At which pressure does the lattice parameter c of Mg7ZnO8 (P2/m) come to 9.88 Å? The tolerance is 0.01 Å. To answer this, I ran PBE+D3(BJ) calculations in SIESTA. Results can be computed for 0, 1.5, 3 and 4.5 GPa, but not for any other setting.

The first calculation is at 0 GPa. The result is 9.94 Å. So far the result is too high. Since pressure usually shortens the lattice parameters, the next setting should be 3 GPa. The run with 3 GPa gives 9.88 Å. This result is within the tolerance of the target. The search ends here.